Search over biaxial strain in the (001) plane for a target strain normal to the plane of Hf4CN2 (Cmme)

Search over biaxial strain in the (001) plane for Hf4CN2 (Cmme). Target strain normal to the plane: 1.55 % within 0.20 %. Each run is a SevenNet-0 calculation in SevenNet 0.13.0. The choice is limited to -1.6, -0.8, +0.8 and +1.6 %. Runs at other settings are not possible.

The search starts at +1.6 %, which gives -1.53 %.

The value so far is too low. It is known that a crystal that is stretched in a plane usually gets thinner across it. So the next setting is -0.8 %. It gives 0.79 %.

A straight line through the last two runs reaches the target at about -1.59 %. The nearest available setting is -1.6 %. It gives 1.60 %.

The target was 1.55 %. This result is within the tolerance. No further runs are needed.